A worked example: screening sheets that contain selenium by ionisation energy

Among 12 sheets that contain selenium, we look for one whose ionisation energy comes to 6.31 eV, allowing 0.04 eV either way. We calculate the ionisation energy with r2SCAN in GPAW, one crystal at a time. The atomic positions and cell shapes come from an earlier relaxation with r2SCAN+D3(BJ).

Here are the candidates together with their band gaps, taken from earlier calculations.

| candidate | form | band gap (eV) |
|---|---|---|
| Sn4TeSe4S3 | single layer | 1.02 |
| HfSe2 | single layer | 0.99 |
| AlSe | single layer | 2.31 |
| NbSeSBr2 | single layer | 1.48 |
| Pt2SnSe4S2 | single layer | 1.93 |
| BiSbTe2Se | single layer | 0.93 |
| Bi2Se3 | 3 layers | 0.72 |
| GaSe | 3 layers | 1.88 |
| MoTeSe | 4 layers | 0.62 |
| SnSe2 | turned 180°, Se over Se | 1.00 |
| InSe | single layer | 2.03 |
| Hf2TeSeS2 | single layer | 0.36 |

Among sheets that contain selenium, a larger band gap mostly goes together with a higher ionisation energy, as earlier results show. This gives us a useful hint for choosing the next candidate.

The first candidate is Hf2TeSeS2. Its ionisation energy comes out as 5.17 eV. Too low. So the next pick has a larger band gap. Pt2SnSe4S2, with 1.93 eV, gives 6.27 eV. That is within the tolerance, which means we have found the crystal we wanted.